Si2Ge (I-4m2): mean nearest-neighbour distance controlled by biaxial strain in the (001) plane

At what biaxial strain in the (001) plane does Si2Ge (I-4m2) have a mean nearest-neighbour distance of 2.360 Å, within 0.001 Å? Calculations with LDA in VASP 6.6.1 answer this. Of all possible settings, only -1, -0.5, 0, +0.5 and +1 % are covered by calculations.

Starting at 0 % yields 2.370 Å. Given that stretching a crystal usually moves its atoms apart, and that the present result is too high, the search continues with -1 %. The value there is 2.360 Å. The search is complete after two runs, since the result lies within the tolerance.